### The thickness of a film with (001) faces that gives AlN (rock salt) a chosen electron affinity

At which thickness of a film with (001) faces does the electron affinity of AlN (rock salt) reach 1.569 eV? A deviation of 0.004 eV is allowed. The runs use LDA in GPAW. The structures came from an earlier relaxation. That relaxation used r2SCAN. The settings at which a calculation may be performed are restricted to 6.1, 10.1, 14.2 and 18.2 Å.

At 10.1 Å, the first run yields 1.617 eV. The value is above the target. The direction is not yet known. A second run at 14.2 Å gives 1.567 eV. The target is 1.569 eV, and this is within the tolerance. We stop here.